How to tune the mean nearest-neighbour distance of Pt4SeS7 (single layer) through the biaxial strain in its plane

At which biaxial strain in its plane does the mean nearest-neighbour distance of Pt4SeS7 (single layer) reach 2.4148 Å? We allow a tolerance of 0.0008 Å and find the answer with PBE calculations in GPAW 26.7.0. The settings available to us are limited to 0, +0.5, +1 and +2 %, so the search has to stay within these values.

The first run, at 0 %, gives 2.4110 Å. The value so far is too low. We know that stretching a crystal usually moves its atoms apart, so the next setting should lie on the side this points to. We try +0.5 %, which gives 2.4147 Å. This is within the tolerance, so we stop. In total the search needed two runs.